Calculations with PBE in VASP determine at which biaxial strain in the (100) plane the volume per atom of CdHg4Te5 (I-4m2) reaches 36.1 Å³, to within 0.1 Å³. Only the settings -1.5, -0.75, 0, +0.75 and +1.5 % can be computed.

At 0 %, the first run yields 36.8 Å³. So far the result is too high. Because stretching a crystal usually gives it more volume, the search moves to −0.75 %. The result there is 36.5 Å³. The linear estimate from the last two runs is about −1.75 %. The closest setting available is −1.5 %, which gives 36.1 Å³. The value falls within the tolerance, and no further runs are needed.